**A worked example: biaxial strain in the (001) plane and the mean nearest-neighbour distance of Ba2TiSnO6 (P4/mmm)**

The task is to find the biaxial strain in the (001) plane at which Ba2TiSnO6 (P4/mmm) has a mean nearest-neighbour distance of 2.167 Å. A result within 0.001 Å counts. We use r2SCAN in VASP. Keep in mind that we cannot pick any setting we like. Runs exist for -1, 0, +1 and +2 % and nothing else.

Our starting point is 0 %. There the value is 2.172 Å. So far the value is too high. Since stretching a crystal usually moves its atoms apart, the search moves to -1 %. That run gives 2.165 Å. Neither -1 % nor 0 % works. They are neighbouring settings, and the target of 2.167 Å lies between their results, but outside the tolerance of each. The best we can offer is -1 %, with 2.165 Å. A straight line between the two points crosses the target at about -0.7 %.